This search looked for the pressure that brought the density of LaYCo2Si2 (P4mm) to 6.26 g/cm³, within 0.03 g/cm³, using PET-OMat-S calculations in UPET 0.3.1. The settings open to the runs were limited to 0, 2, 4 and 6 GPa.

The first calculation was done at 0 GPa and gave 5.82 g/cm³. At this point the result was too low. It is known that pressure raises the density, so the search moved to 4 GPa. This gave 6.27 g/cm³.

This met the target within the tolerance. In all, two runs were made. Interpolated between the runs, the setting for exactly 6.26 g/cm³ was about 3.91 GPa.